The task is to find, among 11 crystals of space group P3m1 that contain sulfur, one whose band gap is 1.02 eV, within 0.09 eV. I calculate candidates one by one with GLLB-SC in GPAW 26.7.0. These values use structures that I first relax with LDA.

For each candidate, the mean atomic mass is already known. The table gives it.

| candidate | mean atomic mass (u) |
|---|---|
| ZnHgS2 | 83 |
| Cd2SeS | 84 |
| Zn2CdS3 | 57 |
| Pb3TeSeS | 143 |
| Zn4SeS3 | 55 |
| Zn8SeS7 | 52 |
| ZnCdSeS | 72 |
| Cd8SeS7 | 75 |
| Ge3TeSeS | 76 |
| Zn3TeS2 | 65 |
| MgCdS2 | 50 |

The choice follows a trend from earlier results for crystals of space group P3m1 that contain sulfur: a higher mean atomic mass mostly comes with a smaller band gap. First comes MgCdS2. Its band gap is 3.79 eV. The value is too high. Next is Pb3TeSeS, with a higher mean atomic mass of 143 u, and it gives 0.84 eV. Since the result lies below the target, I pick ZnHgS2, whose mean atomic mass is lower at 83 u. It gives 1.09 eV. It falls within the tolerance, so this crystal is the one, found after three runs.